# Screening crystals of space group R3m that contain oxygen by mean nearest-neighbour distance

Among 13 crystals of space group R3m that contain oxygen, which one reaches a mean nearest-neighbour distance of 1.9611 Å, to within 0.0090 Å? Candidates are calculated one by one with LDA in SIESTA.

The mean atomic mass of each candidate is already known and is listed below.

| candidate | mean atomic mass (u) |
|---|---|
| MgZn2In2O6 | 43.70 |
| ZnSnO3 | 46.42 |
| AlCuO2 | 30.63 |
| PbZrO3 | 69.28 |
| MoO2 | 42.65 |
| ScZnGaO4 | 34.87 |
| MgZn2CdO4 | 41.43 |
| LiNbO3 | 29.57 |
| ScZn3InO6 | 41.08 |
| BaHfO2 | 86.95 |
| SrZrO2 | 52.71 |
| NaNbO3 | 32.78 |
| K2TaNbO6 | 44.80 |

The choice is guided by earlier results for crystals of space group R3m that contain oxygen. In these, crystals with a higher mean atomic mass mostly also have a larger mean nearest-neighbour distance.

BaHfO2 is calculated first and gives 2.1279 Å. Above target. The next choice is SrZrO2, with a lower mean atomic mass of 52.71 u, giving 2.1220 Å. The result is above the target. I turn to a crystal with a lower mean atomic mass, LiNbO3 (29.57 u), which gives 1.9096 Å. The last two results, on a straight line, call for a mean atomic mass near 35.18 u. ScZnGaO4 comes closest with 34.87 u and gives 1.9485 Å. The value falls short, so I move to MgZn2CdO4, where the mean atomic mass is higher (41.43 u). It gives 1.9670 Å. This is the crystal that was looked for, so the search ends here.